### Determination of the biaxial strain in the (001) plane required for a target minimum direct gap in AlGa2As3 (Imm2)

For AlGa2As3 (Imm2), the biaxial strain in the (001) plane required to bring the minimum direct gap to 0.99 eV, within 0.02 eV, was established by a series of LDA calculations with CP2K. Only the settings -2, -1, 0, +1 and +2 % could be sampled in the calculations.

At -2 %, a value of 1.02 eV was obtained. The first run sat at the edge of the available settings and exceeded the target. The search therefore moved inward to -1 %, where the result was 0.98 eV. The target of 0.99 eV is thus met within the tolerance, and the search was concluded after two runs.